We seek the strain along [001] under uniaxial stress at which the mean nearest-neighbour distance of ZrHf3N2 (Amm2) reaches 2.1914 Å within 0.0020 Å, using calculations with PBEsol in VASP 6.6.1. Runs exist for -2.4, -1.2, 0, +1.2 and +2.4 % and for no other setting.

Starting at +1.2 %, the result is 2.2213 Å. The value so far is too high. Since stretching a crystal usually moves its atoms apart, the next setting is 0 %, which gives 2.2168 Å. Since the last step fell short, the run at -1.2 %, further in the same direction, follows and gives 2.2041 Å. From a straight line through the last two results, the target lies at about -2.4 %. We run at -2.4 %, the nearest setting available, and obtain 2.1902 Å. This is within tolerance of the target, and the search ends.

For reference, the complete sequence of runs is tabulated below.

```
strain (%)  mean nearest-neighbour distance (Å)
1.2                                      2.2213
0                                        2.2168
-1.2                                     2.2041
-2.4                                     2.1902
```